For Cd2HgF6 (P-3m1) we are looking for the biaxial strain in the (0001) plane that gives a minimum direct gap of 1.830 eV, with a tolerance of 0.008 eV. The calculations use LDA in SIESTA. One thing to keep in mind is that the structures were relaxed with r2SCAN before these calculations were done. The settings we can run are -3, -1.5, 0, +1.5 and +3 %, and those are the only ones available to us.

Starting at 0 %, we get 1.886 eV. The value is above the target, and one point doesn't show us the direction. A second run at +3 % gives 1.993 eV. If we draw a straight line through the last two points, it hits the target near -1.6 %. So we run at -1.5 %, the closest available setting, and get 1.849 eV. The last step helped but didn't go far enough. At -3 %, further along, we get 1.825 eV. This result is close enough to the target of 1.830 eV, which ends the search.